Among 15 sulfur-doped crystals, one is sought whose change in volume per atom equals 4.103 % to within 0.300 %. Calculations with MACE-MPA-0 in MACE are made for a single candidate at a time. The distance to the site's neighbours of each candidate is known from earlier calculations and is listed below.

```
candidate  crystal structure                     defect  mean distance to neighbours (Å)
MgZn5O6                 C222  S-doped, cell of 24 atoms                            2.264
AlGa3PN3                P3m1  S-doped, cell of 32 atoms                            2.300
Si3Sn3N8                 P-6  S-doped, cell of 28 atoms                            2.130
Ag3BiTe4                C2/m  S-doped, cell of 24 atoms                            2.897
K3Ag3As2                R-3m  S-doped, cell of 32 atoms                            2.494
GaAl3N4                P-43m  S-doped, cell of 32 atoms                            2.255
MoP                  WC type  S-doped, cell of 36 atoms                            2.431
Ge                   diamond  S-doped, cell of 54 atoms                            2.493
Ti3CrN4               P4/mmm  S-doped, cell of 32 atoms                            2.280
AlGaInP3                P3m1  S-doped, cell of 24 atoms                            2.570
YSc3InN5                 R3m  S-doped, cell of 40 atoms                            2.457
ZnSnSb2                I-42d  S-doped, cell of 32 atoms                            2.583
AlIn2N3                 P3m1  S-doped, cell of 36 atoms                            2.526
Th3B2C3                 P2/m  S-doped, cell of 32 atoms                            1.786
CrN                   I4/mmm  S-doped, cell of 32 atoms                            2.284
```

In earlier work on sulfur-doped crystals, those with a larger distance to the site's neighbours were mostly found to have a smaller change in volume per atom. Candidates are picked with this in mind.

1. First to be calculated is S-doped GaAl3N4, with a change in volume per atom of 4.708 %.
2. With the value above the target, a candidate with a larger distance to the site's neighbours is needed, and S-doped AlGa3PN3 (2.300 Å) gives 4.153 %.

With this the search is complete after two runs: this is the crystal required.